Calculations with PBE in CP2K determine at which pressure the lattice parameter a of BaTiO3 (cubic perovskite) reaches 4.0413 Å, to within 0.0020 Å. Calculations are available only at 0, 1.5, 3 and 4.5 GPa.

At 1.5 GPa, the first run yields 4.0283 Å. The value so far is too low. Since pressure usually shortens the lattice parameters, the next run uses 0 GPa, which gives 4.0406 Å. The result lies close enough to 4.0413 Å, within the tolerance, and the search is complete.